Calculations with PET-OMat-S in UPET are used to locate the biaxial strain in the (0001) plane at which Li2HfMoO6 (R3) has a strain normal to the plane of 0.23 %, within 0.02 %. Calculations are available only at -1.6, -0.8, +0.8 and +1.6 %.

The initial run is made at -0.8 % and gives 0.07 %. It is known that a crystal that is stretched in a plane usually gets thinner across it. Given a result that is too low, the search continued with -1.6 %, which gave 0.22 %. With this result inside the tolerance, the search is complete.